The question here is which of 13 crystals of space group C2 that contain oxygen has a density of 9.5 g/cm³ to within 0.1 g/cm³. We calculate the density candidate by candidate with PET-OMAD-S, using UPET. The table below gives the mean atomic mass of each candidate, which is known beforehand.

| candidate | mean atomic mass (u) |
|---|---|
| KCuH2O2 | 22.8 |
| Ti2SiO6 | 24.4 |
| ZrSiO4 | 30.6 |
| B3BiO6 | 33.7 |
| LiScAs2O7 | 28.5 |
| Ta2Pb3O8 | 85.5 |
| YScSi2O7 | 27.5 |
| ZrHf2Si2SnO12 | 45.3 |
| LiV2BiO7 | 39.1 |
| HfSi3O8 | 32.6 |
| TiGe2O6 | 32.1 |
| LuYSi2O7 | 39.3 |
| V2CuBiO7 | 44.2 |

Among crystals of space group C2 that contain oxygen, a higher mean atomic mass has mostly gone together with a higher density in earlier results. This trend guides which candidate we try next.

First in line is V2CuBiO7. Its density is 5.5 g/cm³. Being below the target, this calls for a candidate with a higher mean atomic mass. Ta2Pb3O8, at 85.5 u, gives 9.5 g/cm³. This is close enough to 9.5 g/cm³ to satisfy the tolerance, and we take this crystal as the result.